Finding the pressure at which NiPtSi2 (Pmc2_1) reaches a target volume per atom

For NiPtSi2 (Pmc2_1), the pressure is sought at which the volume per atom comes to 12.83 Å³, with a tolerance of 0.06 Å³. Each run is a PET-OMAD-S calculation in UPET 0.3.1. Calculations are available only at 0, 5, 10 and 15 GPa.

Beginning at 5 GPa, the calculation returns 12.99 Å³.

It is known that pressure lowers the volume per atom. Given a result that is too high, the search continued with 10 GPa, which gave 12.69 Å³. Between 5 GPa and 10 GPa no further setting is available, and neither of their results lies within the tolerance of the target value. The target, 12.83 Å³, would be reached at about 7.7 GPa on a straight line between them. The closest result is that of 10 GPa, 12.69 Å³.